I wanted to find the biaxial strain in the (001) plane at which GaB2PN2 (I-4m2) has a phonon-limited hole mobility at 300 K normal to the strained plane of 118.3 cm²/(V s) (tolerance 5.0 cm²/(V s)), so I ran Quantum ESPRESSO with PBEsol at several settings. The mobility also draws on other calculations: HSE06 bands from VASP, and GGA electron–phonon couplings from Quantum ESPRESSO. I can't choose the setting freely. The runs can be done at 0, +1.2, +2.4 and +3.6 % and at no other values.

The first calculation was at 0 %. It came out at 141.0 cm²/(V s). The value from my first run was too high, and that run had used the last setting available in that direction. That left one side only, so I tried +1.2 % and got 117.3 cm²/(V s). Close enough to the target, so I stopped here. From an interpolation between the runs, I'd put the point of exactly 118.3 cm²/(V s) at roughly +1.15 %.